The goal is a lattice parameter b of 3.842 Å for Si5Ge (Pmma), within 0.003 Å. We vary the pressure and calculate each setting with r2SCAN in GPAW 26.7.0. We pick the answer from 0, 1.5, 3 and 4.5 GPa, because those are the only settings we can run.

Our first run uses 4.5 GPa and returns 3.823 Å.

So far the result is too low. We know that pressure usually shortens the lattice parameters, so the next run uses 3 GPa and gives 3.841 Å. This lies within the tolerance, so the search stops here after two runs.